## A screen of crystals with the zinc-blende structure for a chosen density

To find a crystal among 11 crystals with the zinc-blende structure with a density of 4.024 g/cm³ to within 0.100 g/cm³, sequential PBE+D3 calculations were carried out in VASP 6.6.1.

For all candidates, the mean atomic mass was available beforehand and is listed below.

| candidate | mean atomic mass (u) |
|---|---|
| SnC | 65 |
| InP | 73 |
| GaP | 50 |
| SiC | 20 |
| GaSb | 96 |
| AlP | 29 |
| AlAs | 51 |
| BN | 12 |
| InSb | 118 |
| InAs | 95 |
| InN | 64 |

Among crystals with the zinc-blende structure, a higher mean atomic mass had mostly gone with a higher density in earlier results, and this was used to select the next candidate.

The first candidate was SnC, with a calculated density of 6.640 g/cm³.

This result was too high, so a crystal with a lower mean atomic mass was taken next: BN, with 12 u, gave 3.486 g/cm³.

Drawing a straight line through the last two results gave an estimated mean atomic mass of about 21 u. The closest remaining candidate was SiC, with 20 u, which gave 3.200 g/cm³.

With SiC, the result moved in the wrong direction, which indicated that the mean atomic mass was not all that counted. Further candidates were calculated. To raise the result, we selected GaP, whose mean atomic mass of 50 u was higher, and obtained 4.085 g/cm³.

The search among crystals ended here, as this candidate matched the target within the tolerance.